The aim is to find which of 11 crystals that contain tellurium has an effective hole mass of 2.525 mₑ, to within 0.060 mₑ. The effective hole mass is calculated for one candidate at a time with PBEsol in GPAW 26.7.0.

Each candidate's band gap is already known from earlier work and is given in the table below.

```
candidate      structure  band gap (eV)
Na2Te3              Cmce           0.36
ZnAlSbTe             R3m           1.12
Ga2HgTe4             I-4           0.77
TaNbCu6Te8         P-42m           0.94
LaInTeSe             R3m           0.48
MgZnCd4Te4Se2       P3m1           0.47
Zr2Hf2TeSe3S4         P1           1.29
Al7Te10              R32           1.41
Cd7HgTe8              Cm           0.48
NaSbTeSe            P3m1           0.34
Zn5Te2Se3           Imm2           0.80
```

The choice is guided by earlier results for crystals that contain tellurium: in these, the effective hole mass is mostly larger where the band gap is larger. The first candidate is Zn5Te2Se3, with an effective hole mass of 0.375 mₑ. As the result is too low, the search moves to a larger band gap, choosing Al7Te10 (1.41 eV). This gives 2.516 mₑ. That matches the target of 2.525 mₑ, and the search stops after two runs.